The aim is to find the strain along [001] under uniaxial stress at which Y2ScIn3N6 (C2) has a band gap of 1.27 eV, within 0.01 eV. Each run is a PBEsol calculation in VASP. The search is limited to the settings 0, +0.8, +1.6 and +2.4 %, since runs are possible there and nowhere else.

Starting at +1.6 %, the calculation gives 1.31 eV.

The result is too high, but a single run does not show the direction. The next run, at +2.4 %, gives 1.27 eV.

That meets the target within the tolerance, so the search finishes with two runs.